# The strain along [010] under uniaxial stress at which Si2GeN4 (Cc) attains a specified band gap

The aim is to find the strain along [010] under uniaxial stress at which Si2GeN4 (Cc) attains a band gap of 4.821 eV (tolerance 0.006 eV). Calculations with HSE06@PBE in GPAW 26.7.0 are used to answer this. Prior to these calculations, all structures were relaxed using PBE. The runs were restricted to -2.4, -1.6, -0.8 and 0 %, and no other settings can be evaluated.

The run at 0 % returns 4.725 eV. An extreme setting was used for the first run, and the resulting value fell short of the target. The remaining settings all lie on one side of it. Of these, −1.6 % came next and gave 4.825 eV. This meets the target within the tolerance. The search concludes after two runs. Interpolation between the calculated points gives about −1.536 % for a value of exactly 4.821 eV.